## Selecting from crystals with the zinc-blende structure by Debye temperature

From a set of 13 crystals with the zinc-blende structure, a crystal with a Debye temperature of 1853 K, within 40 K, is to be found. For this, PET-OMat-S+D3(BJ) calculations in UPET are carried out on one candidate after another. The table below lists the volume per atom of each candidate, as obtained in earlier calculations.

| candidate | volume per atom (Å³) |
|---|---|
| ZnSe | 22.677 |
| GaAs | 22.968 |
| InAs | 28.603 |
| AlSb | 29.134 |
| CsF | 35.772 |
| BN | 5.850 |
| InN | 15.765 |
| HgTe | 35.182 |
| GaN | 11.514 |
| AlAs | 22.786 |
| AlP | 20.261 |
| BP | 11.405 |
| AlN | 10.437 |

Earlier results show a trend for crystals with the zinc-blende structure: those with a larger volume per atom mostly have a lower Debye temperature. Candidates are chosen with this in mind.

The first crystal taken up is BP, and its Debye temperature is found to be 1037 K. As the value is too low, a candidate with a smaller volume per atom is selected, namely BN, with 5.850 Å³. Its result is 1844 K. This lies within the tolerance, and the crystal is accordingly the one being looked for.